**Determination of the pressure at which SrSe (rock salt) attains a target band gap**

For SrSe (rock salt), the pressure giving a band gap of 3.066 eV, with a tolerance of 0.020 eV, was searched for. The calculations were carried out at the HSE06@PBE level using GPAW. The geometries used were obtained from a preceding relaxation with r2SCAN. Only the settings 0, 2, 4 and 8 GPa can be used for the runs.

At 8 GPa, a value of 2.826 eV was obtained in the first run.

A value below the target was obtained in the first run, which used a setting at one end of the range. The search is therefore continued on the one remaining side, with 2 GPa. The result is 3.069 eV.

The tolerance is met, and the search is concluded with two runs in total.

Interpolation between the runs places the exact target of 3.066 eV at about 2.07 GPa.